Task: set the share of Ge replaced by C so that the entropy at 298 K of Ge (diamond) is 33.6 J/(K·mol of atoms), within 2.0 J/(K·mol of atoms). Method: PBEsol. Program: VASP. Only the settings 0, 37.5, 50, 87.5 and 100 % can be computed.

The first run, at 87.5 %, gives 5.6 J/(K·mol of atoms). The value is too low. One run does not show the direction. A second run at 100 % gives 2.4 J/(K·mol of atoms). This moved away from the target. Going the other way, to 50 %, gives 14.4 J/(K·mol of atoms). The last step went the right way, but not far enough. The next run is at 37.5 %. It gives 19.6 J/(K·mol of atoms). Drawing a straight line through the last two results points to about 4 %. The next run is at 0 %, the nearest possible. It gives 32.5 J/(K·mol of atoms). This is close enough. The search stops.